Our aim is to find the pressure at which BN (zinc blende) has a lattice parameter a of 3.6035 Å, within 0.0010 Å. To this end we carry out a series of PBE calculations in GPAW. The calculations, however, can be carried out only at 0, 2, 4, 6 and 8 GPa, so any answer has to come from among these settings.

The first run, at 0 GPa, gives 3.6228 Å. We know that pressure usually shortens the lattice parameters. With the current value too high, this points us toward 2 GPa, and the run there gives 3.6164 Å. Fitting a straight line to the last two points, we expect the target at about 6.0 GPa, so the next run is at 6 GPa, the nearest available setting. It yields 3.6040 Å. Since this is within the tolerance of the target, the search ends at this point.